The goal is a mean nearest-neighbour distance of 1.603 Å for SiO2 (Fd-3m), within 0.001 Å, by adjusting the strain along [111] under uniaxial stress. The runs below were done with PET-OMAD-S+D3(BJ) in UPET 0.3.1. Of all the settings one might want, only -2.4, -1.2, 0, +1.2 and +2.4 % can actually be computed.

Starting at 0 %, the calculation gives 1.607 Å. So far the result is too high, and because stretching a crystal usually moves its atoms apart, the search moves to -1.2 %. That run gives 1.603 Å. That is within tolerance of the target, so the search stops here.